### Reaching a wanted mean nearest-neighbour distance in ZrAl2PbO6 (P4/mmm) by adjusting the pressure

Using PBE in VASP, we search for the pressure at which the mean nearest-neighbour distance of ZrAl2PbO6 (P4/mmm) equals 1.9819 Å to within 0.0020 Å. The calculations, however, can be carried out only at 0, 4, 8, 12 and 16 GPa, so any answer has to come from among these settings.

Starting at 0 GPa, we obtain 2.0043 Å. We know that pressure usually brings the atoms closer together. With the current value too high, this points us toward 8 GPa, and the run there gives 1.9817 Å. The result therefore lies close enough to the target of 1.9819 Å, and we stop after two runs. Between the runs, interpolation puts the point of exactly 1.9819 Å near 7.93 GPa.